**Screening crystals of space group P3m1 that contain platinum for a desired Fermi velocity**

The question considered here is which of 10 crystals of space group P3m1 that contain platinum reaches a Fermi velocity of 3.4 ×10⁵ m/s to within 0.2 ×10⁵ m/s. Calculations in VASP 6.6.1 with PBEsol address it, candidate by candidate.

Values of the volume per atom, obtained in earlier calculations, are available for all candidates and are given below.

| candidate | volume per atom (Å³) |
|---|---|
| Co2NiPt | 11.9 |
| PdPtSbAs | 18.9 |
| PdPtSnSb | 20.1 |
| AlCuPt | 13.9 |
| NiPdPt | 13.5 |
| PdPtPbSb | 21.0 |
| CoPdPt | 13.6 |
| FeNiPt | 12.6 |
| AlCoPt | 13.0 |
| AlCuPt2 | 14.0 |

As earlier results for crystals of space group P3m1 that contain platinum show, those with a larger volume per atom mostly have a higher Fermi velocity as well, and this relationship informs the order in which candidates are examined.

1. As the first candidate, AlCuPt is calculated, yielding a Fermi velocity of 7.0 ×10⁵ m/s.
2. Since the result exceeds the target, the next candidate is chosen with a smaller volume per atom. This is Co2NiPt, with a volume per atom of 11.9 Å³, and its calculation yields 3.5 ×10⁵ m/s.

With this result, the crystal sought has been found, the target of 3.4 ×10⁵ m/s having been met after two runs.